# Selecting from films that contain vanadium a crystal with a wanted surface energy

Among 12 films that contain vanadium, we seek a surface energy of 1.524 J/m², within 0.100 J/m². Each trial is one PBEsol calculation in VASP 6.6.1.

Below, mean nearest-neighbour distance for each candidate, taken from earlier calculations.

```
candidate     crystal structure    film  mean nearest-neighbour distance (Å)
NbVO4(100)              P-42_1m   7.0 Å                                 1.89
VNiPt(001)                 C2/c  10.7 Å                                 2.52
V4GaS8(001)               F-43m  14.3 Å                                 2.26
Ta2VC3(010)                Immm   8.7 Å                                 2.08
VW2(001)                   Fmmm  19.5 Å                                 2.60
VO2(010)                   Pnma   5.7 Å                                 1.77
CaV2O6(110)                C2/m   6.8 Å                                 1.75
VIr(110)                 P4/mmm   5.8 Å                                 2.59
TaVN(100)                P4/nmm   6.1 Å                                 2.04
MgV2O6(010)                C2/m   3.5 Å                                 1.72
VInC2(11-20)                R3m   8.5 Å                                 1.92
TaVN2(100)                 Imm2   8.5 Å                                 2.05
```

Use the trend found earlier for films that contain vanadium: a larger mean nearest-neighbour distance mostly means a higher surface energy.

Candidate 1 is TaVN2(100), which gives 3.446 J/m². Since the value is too high, MgV2O6(010) follows, its mean nearest-neighbour distance being smaller at 1.72 Å. It yields 0.387 J/m². By a straight line through the last two points, the target needs a mean nearest-neighbour distance near 1.84 Å. NbVO4(100), with 1.89 Å, is closest among the rest and yields 1.075 J/m². The last two results, on a straight line, meet the target at a mean nearest-neighbour distance of about 2.00 Å. Nearest among those left: TaVN(100), 2.04 Å, giving 3.281 J/m². Linear estimate from the last two results: a mean nearest-neighbour distance of about 1.92 Å. The closest remaining candidate is VInC2(11-20), at 1.92 Å. It gives 1.678 J/m². Solution. To reach 1.524 J/m², the wanted crystal would need a mean nearest-neighbour distance between 1.89 Å and 1.92 Å, as follows from the results and the search rule. No untried candidate falls in this interval, and the search closes here. The closest value obtained was 1.678 J/m², for VInC2(11-20).